Using VASP 6.6.1 with PBEsol, runs at several settings were made to find the biaxial strain in the (010) plane at which the mean nearest-neighbour distance of Al6Ni5Pd (C2/m) is 2.474 Å, within 0.001 Å. Only the settings -1.5, -0.75, 0, +0.75 and +1.5 % were available for the runs.

A first run was made at 0 % and gave 2.481 Å. It is known that stretching a crystal usually moves its atoms apart. As the current value was too high, this pointed towards -1.5 %, and that run returned 2.474 Å. As this falls within the allowed deviation from 2.474 Å, the search stopped here, having taken two runs in total.